The aim is a volume per atom of 17.356 Å³ for TiPtSi (half-Heusler), within 0.005 Å³. The strain along [001] under uniaxial stress required is searched for with RPBE in ABINIT. No settings other than -1, -0.5, 0, +0.5 and +1 % were considered in the runs.

At 0 %, the first run yields 17.371 Å³. So far the value is too high. −0.5 % is tried next, since stretching a crystal usually gives it more volume. It gives 17.348 Å³. No setting meets the target. The neighbouring settings −0.5 % and 0 % give results on either side of 17.356 Å³, but neither lies within the tolerance. The closer of the two is −0.5 %, with 17.348 Å³. Linear interpolation between them reaches the target at about −0.33 %.